A crystal with an effective electron mass of 0.128 mₑ, to within 0.010 mₑ, is to be found among 11 crystals that contain bromine. Each candidate is calculated in turn with PBE+D3 in CP2K.

The band gap of each candidate, known from earlier calculations, is listed in the following table.

```
candidate	structure	band gap (eV)
Cs2GeSnBrCl5	Pmmm	0.64
KBr	rock salt	4.25
BiBr3	P-31m	2.46
LiAgBrCl	P4/mmm	1.04
SnPbBr6	R3	1.36
Li2H4BrClO2	P2_1/m	5.01
CdHgBr4	P-4m2	1.74
CsRbCaZnBr6	F-43m	2.49
RbPbI2Br	P4/mmm	1.14
Cs2Pb2I3Br2Cl	Fmmm	1.30
Cs2GeSnBr3Cl3	Pmmm	0.44
```

Earlier results for crystals that contain bromine show that those with a larger band gap mostly have a larger effective electron mass. This was used to guide the choice of candidates.

The calculation for the first candidate, KBr, yields 0.391 mₑ. With the result too high, CsRbCaZnBr6 is taken next, as its band gap of 2.49 eV is smaller. It gives 0.306 mₑ. The last value lies above the target. Moving to a smaller band gap, CdHgBr4 (1.74 eV) is calculated, and 0.289 mₑ is obtained. A crystal with a smaller band gap is required, as the last value is too high. LiAgBrCl, whose band gap is 1.04 eV, yields 0.279 mₑ. Since the value is too high, a candidate with a smaller band gap is chosen. Cs2GeSnBr3Cl3 (0.44 eV) gives 0.133 mₑ. The target 0.128 mₑ is thereby met, so this crystal was taken as the one looked for.